A search among crystals of three elements for a given band gap

A band gap of 0.7 eV, within 0.1 eV, is to be found among 11 crystals of three elements. Calculations with PBE+D3 in Quantum ESPRESSO 7.5 are carried out for one candidate at a time. The geometries had been obtained in advance by relaxation with PBEsol. The candidates are listed below together with their mean atomic mass, which is already known.

```
candidate	mean atomic mass (u)
LiZnAs (half-Heusler)	49
GeSnO4 (Cmmm)	43
Mg2SiO4 (Pnma)	20
K5AgSe3 (P-62m)	60
SrSnO3 (Imma)	51
Cu3Ag3Sn2 (Pmm2)	94
Sb3Se2S (P-3m1)	93
Pb3AsN (Pnma)	142
Cu3BiS3 (R-3)	71
Mg2TeS (P3m1)	52
NaSn2As2 (R-3m)	82
```

The selection makes use of the observation, from earlier results for crystals of three elements, that a higher mean atomic mass is mostly accompanied by a smaller band gap.

As the first candidate, Sb3Se2S is taken. Its band gap comes out as 0.0 eV. The value is too low. The next candidate is therefore NaSn2As2, whose mean atomic mass is lower, at 82 u, and for which 0.0 eV is obtained. To raise the result, a crystal with a lower mean atomic mass is required, and Cu3BiS3, with 71 u, is selected. It gives 0.7 eV. This crystal is therefore the one that was sought, and the search ends.